Selecting the pressure for a given mean nearest-neighbour distance in NaCoO2 (R-3m)

At which pressure does the mean nearest-neighbour distance of NaCoO2 (R-3m) come to 2.005 Å, within a tolerance of 0.002 Å? Calculations with PBEsol, carried out in VASP, are used to answer this. Runs were possible at 0, 2.5, 5, 7.5 and 10 GPa only, and the discussion below is confined to these settings.

At 0 GPa, the initial calculation yields a value of 2.023 Å.

At 5 GPa, the calculation gives 2.005 Å. This setting was selected because the preceding value was too high and because pressure usually brings the atoms closer together. This lies within the tolerance, and the search therefore ends after two runs.